Among 11 crystals that contain zirconium, a crystal with an electronic permittivity of 20.787 is sought, within a tolerance of 0.100. Each candidate is calculated in turn, with PBE in VASP 6.6.1.

The table below lists the band gap of the candidates, taken from previous calculations.

| candidate | structure | band gap (eV) |
|---|---|---|
| CaZrAl2O6 | R32 | 3.7 |
| ZrHfSn2O6 | P4/mmm | 1.8 |
| Zr2HfTiO8 | C222 | 2.9 |
| ZrHfTiGeO8 | P2 | 3.0 |
| Ca2ZrHfO6 | P4mm | 3.5 |
| Zr2GeO6 | C2 | 4.5 |
| ZrCoBi | half-Heusler | 1.0 |
| BaSrZrTiO6 | F-43m | 2.4 |
| ZrTiO4 | P2/c | 2.8 |
| Zr2TiSnO8 | I-4m2 | 3.3 |
| Li2ZrN2 | P-3m1 | 1.7 |

Previous results for crystals that contain zirconium point to an opposing tendency, namely that a larger band gap mostly accompanies a lower electronic permittivity. This informs the choice.

For Zr2TiSnO8, the first candidate, the calculation gave 5.055. The result falls short of the target. The next candidate is therefore ZrCoBi, whose band gap is smaller at 1.0 eV. Its result was 20.853. This identifies the crystal in question, and no further candidates were examined.